**Tuning the biaxial strain in the (100) plane to reach a chosen in-plane stress in Te4Se5 (P1)**

The goal is an in-plane stress of -0.72 GPa for Te4Se5 (P1), within 0.10 GPa. We look for the biaxial strain in the (100) plane that gives it. The runs use PBEsol in VASP 6.6.1. Nothing between the listed points is computed. The available settings are -1.5, -0.75, +0.75 and +1.5 %.

First try: -0.75 %. That gives -0.47 GPa.

The value came out too high. What we know is that more stretching needs more tensile stress. So -1.5 % is the sensible next step. It gives -0.95 GPa.

The search ends without a match. The results for -1.5 % and -0.75 % lie on either side of -0.72 GPa. These settings are neighbours, and neither is within the tolerance. -1.5 % is closest, with -0.95 GPa. Between them, a straight line crosses the target at about -1.14 %.